# The volume per atom of Zr3Hf3O2 (C2) as a function of biaxial strain in the (001) plane

For Zr3Hf3O2 (C2), we want the biaxial strain in the (001) plane at which its volume per atom equals 18.021 Å³ within 0.040 Å³. Runs with PBE in CP2K settle this. Calculations were possible only at -2, -1, 0, +1 and +2 %.

At 0 %, the first calculation gives 17.782 Å³. The value so far is too low. Since stretching a crystal usually gives it more volume, the next setting should lie on the side that corrects this, so we try +2 %, which gives 18.250 Å³. Going by a straight line through the last two runs, the target lies at about +1.0 %. So the next run is at +1 %, the nearest possible setting, which gives 18.013 Å³. The result is within the tolerance, so the search is complete after three runs in total.